### Finding the biaxial strain in the (001) plane that gives ZnCd2Se3 (I-4m2) a chosen volume per atom

Using LAMMPS with Stillinger-Weber, we search for the biaxial strain in the (001) plane at which the volume per atom of ZnCd2Se3 (I-4m2) equals 26.48 Å³ to within 0.04 Å³. We are restricted here to a fixed set of settings, namely 0, +1, +2 and +3 %.

Our starting point is 0 %. There the result is 25.94 Å³. The result is too low. Physics helps with the next choice here: stretching a crystal usually gives it more volume. Following this, we move to +2 %, which gives 26.49 Å³. This is within the tolerance, so the search ends here. To hit 26.48 Å³ exactly, interpolation between the runs suggests a setting of about +1.96 %.